At which pressure does the lattice parameter a of HfTi5Si6 (Pmmm) reach 3.6553 Å, within 0.0050 Å? Calculations with r2SCAN in VASP answer the question. Calculations are available only at 0, 5, 10 and 20 GPa.

The search begins at 0 GPa, which gives 3.6767 Å. So far the value is too high. It is known that pressure usually shortens the lattice parameters, and this points to 10 GPa as the next setting. The calculation there gives 3.6281 Å. Drawing a straight line through the last two results puts the target near 4.4 GPa. The run is made at 5 GPa, the nearest available setting, and gives 3.6531 Å. That is close enough to the target of 3.6553 Å, and the search stops here.